The goal is the share of Se replaced by S at which WMoSe4 (single layer) has a band gap of 2.241 eV, to within 0.020 eV. Each run uses GLLB-SC in GPAW. The geometries come from an earlier relaxation with r2SCAN. Only 0, 37.5, 62.5, 75 and 100 % are open to calculation.

Start at 0 %. This gives 1.983 eV. The value from the first run is too low. That run used an extreme setting, so every remaining setting lies on one side. We try 62.5 % next and get 2.181 eV. By a linear estimate, the target lies at about 81 %. The closest available setting is 75 %, and it gives 2.238 eV. This meets the target, 2.241 eV, within the tolerance. The search took three runs.